### Finding the biaxial strain in the (001) plane that gives Nb4N3 (I4/mmm) a target volume per atom

Which biaxial strain in the (001) plane gives Nb4N3 (I4/mmm) a volume per atom of 12.45 Å³, within 0.03 Å³? We address this with MACE-MPA-0 calculations in MACE 0.3.16. Calculations are available only at 0, +1, +2 and +3 %.

The first run, at 0 %, gives 12.05 Å³.
The result to date is too low. The next step follows from the fact that stretching a crystal usually gives it more volume. Setting +2 % gives 12.39 Å³.
The last step went the right way but not far enough. We continue to +3 %. It gives 12.55 Å³.
No available setting meets the target. The neighbouring settings +2 % and +3 % bracket 12.45 Å³, but both miss the tolerance. +2 % comes closest and gives 12.39 Å³. A straight line between the two results crosses the target near +2.4 %.